This search looks for the biaxial strain in the (010) plane that gives SnPb2Te2Se (Imm2) a strain normal to the plane of 2.242 %, to within 0.200 %. Each run is a CHGNet 0.3.0 calculation in the chgnet package. Calculations are available only at -1.6, -0.8, +0.8 and +1.6 %.

The search starts at −0.8 %. This gives 1.095 %.

So far the value was too low. The search moved to −1.6 % because a crystal that is stretched in a plane usually gets thinner across it. This run gave 2.246 %.

The value is within the tolerance of the target, so the search stopped.

Interpolating between the runs, exactly 2.242 % corresponds to about −1.597 %.